## Tuning the strain normal to the plane of Co3Ni2Si10 (C2/m) by changing the biaxial strain in the (001) plane

For Co3Ni2Si10 (C2/m), we looked for the biaxial strain in the (001) plane at which the strain normal to the plane was −2.5 %, give or take 0.3 %. We ran MACE-MPA-0 in MACE at one setting after another. We restricted ourselves to -2.4, -1.2, +1.2 and +2.4 %, because no calculations could be carried out at any other setting.

The first run, at +1.2 %, gave −1.3 %.

We were too high at this stage. Since a crystal that is stretched in a plane usually gets thinner across it, we moved to +2.4 %, on the side that should correct this. That run gave −2.6 %.

The value lay within the tolerance, and the search was complete after two runs.